## Finding the share of Ga replaced by Al that gives GaN (zinc blende) a chosen volume per atom

This example asks at which share of Ga replaced by Al the volume per atom of GaN (zinc blende) equals 11.45 Å³, to within 0.05 Å³. We answer it by calculations in UPET 0.3.1 with PET-OMat-S. Calculations are available only at the following settings: 0, 25, 50, 75 and 100 %.

The search begins at 100 %, where the result is 10.66 Å³.

Since the first run already sat at one end of the range of settings and its value was too low, the remaining candidates all lie on one side of it. Of these, 75 % comes next, and it gives 10.92 Å³.

A straight line through the last two runs reaches the target at about 24 %. The nearest available setting is 25 %, which gives 11.47 Å³.

The result lies within the tolerance, so no further runs are needed.